## The substitution energy across antimony-doped crystals that contain tin: a search for one value

The task: find, among 12 antimony-doped crystals that contain tin, a crystal whose substitution energy is 0.52 eV, within 0.04 eV. Each candidate gets its own r2SCAN calculation in VASP 6.6.1.

The table lists the distance to the site's neighbours of every candidate, taken from earlier calculations.

```
candidate   crystal structure                      defect  mean distance to neighbours (Å)
ZrNi4Sn                 F-43m  Sb-doped, cell of 24 atoms                             2.90
Hf2Sn2TeS7                 Cm  Sb-doped, cell of 24 atoms                             2.62
Pd5SnP                 P4/mmm  Sb-doped, cell of 28 atoms                             2.86
Si4Ge3Sn                   Cm  Sb-doped, cell of 32 atoms                             2.61
Si11Sn                   P3m1  Sb-doped, cell of 48 atoms                             2.58
Si2Ge5Sn                 P3m1  Sb-doped, cell of 32 atoms                             2.63
SiGeSn2                   R3m  Sb-doped, cell of 28 atoms                             2.74
SnSeS                    Imma  Sb-doped, cell of 24 atoms                             2.68
NaSnN                  P6_3mc  Sb-doped, cell of 24 atoms                             2.15
AuSnBi                   P3m1  Sb-doped, cell of 27 atoms                             2.74
Si5Ge2Sn                 P3m1  Sb-doped, cell of 32 atoms                             2.60
Ge4SnC                   P3m1  Sb-doped, cell of 24 atoms                             2.60
```

For antimony-doped crystals that contain tin, earlier results link a larger distance to the site's neighbours to a lower substitution energy in most cases. We let this steer the search.

For Sb-doped AuSnBi, our first candidate, the substitution energy is −0.05 eV. Too low. A smaller distance to the site's neighbours should help, so we try Sb-doped Si2Ge5Sn (2.63 Å) and get 0.53 eV. This crystal meets the requirement, and we end the search.